MoSe2 (P6_3/mmc): finding the number of layers that gives a chosen band gap

We seek the number of layers at which the band gap of MoSe2 (P6_3/mmc) comes to 1.556 eV, within 0.030 eV. Each run is a calculation with vdW-DF-C09 in SIESTA. The calculations start from structures relaxed with another method, PBE+D3(BJ). Only the settings 1, 2, 3 and 4 layers can be computed.

We begin at 3 layers. The result is 0.945 eV. The result lies below the target. A single run cannot reveal the trend, so the next run is at 4 layers. The value there is 0.870 eV. The direction was wrong, so the search reverses. The run at 2 layers gives 1.122 eV. A further step in the same direction is needed. The run at 1 layer gives 1.565 eV. The result falls within the tolerance around the target. The search is complete after four runs.